## Screening crystals that contain scandium for a wanted band gap

Among 8 crystals that contain scandium, we search for one with a band gap of 2.095 eV within 0.100 eV, calculating each candidate separately with sX-LDA in VASP 6.6.1. The calculations used crystal structures that had been relaxed beforehand with HSE06. The candidates and their known mean atomic masses are listed in the table.

```
candidate,mean atomic mass (u)
ScInCu2S4 (P222_1),51.89
Sc2GeSnO7 (Cm),35.75
ScInAu2S4 (P222_1),85.24
Sc2Ge2O7 (C2/m),31.56
Li2ScInS4 (P222_1),37.74
Sc2In2P3F3 (C2),46.95
ScInAg2S4 (P222_1),62.97
ScGaN2 (R-3m),35.67
```

Among crystals that contain scandium, a higher mean atomic mass has mostly come with a smaller band gap in earlier results. The search used this to decide which candidate to try. The first candidate is ScInAg2S4, and its band gap comes out as 2.204 eV. Too high, so a crystal with a higher mean atomic mass is tried: ScInAu2S4, at 85.24 u, which gives 2.054 eV. The search stopped here, since this crystal gives the required value within the tolerance.